To find the biaxial strain in the (0001) plane at which MgTe (wurtzite) has a mean nearest-neighbour distance of 2.8146 Å (within 0.0010 Å), I ran PBE calculations in GPAW. The set of possible settings is fixed: -1.5, -0.75, 0, +0.75 and +1.5 %.

Starting at -0.75 %, the result is 2.8043 Å.

So far the value is too low. The next setting follows from the fact that stretching a crystal usually moves its atoms apart, which points to +0.75 %. Its result is 2.8224 Å.

The straight line through the two most recent points crosses the target at about +0.10 %. Running at 0 %, the nearest option, gives 2.8145 Å.

That is within the tolerance, so the search stops here.